# Search over biaxial strain in the (100) plane for a set strain normal to the plane of LaLuAl2O6 (I-42m)

The question is which biaxial strain in the (100) plane brings the strain normal to the plane of LaLuAl2O6 (I-42m) to -1.1 %, within 0.2 %. Calculations with PET-OMat-S in UPET answer it. Runs are possible only at -2.4, -1.2, +1.2 and +2.4 %.

Starting at -2.4 % yields 1.8 %. The value so far is too high. It is known that a crystal that is stretched in a plane usually gets thinner across it. This points to +1.2 %. The run there gave -0.8 %. The direction was right, the step too short. So the search continues to +2.4 %. The result is -1.6 %. The search ends without a match. The target of -1.1 % lies between the results for +1.2 % and +2.4 %. Both results fall outside the tolerance. +1.2 % comes closest, with -0.8 %. Linear interpolation puts the target at about +1.6 %.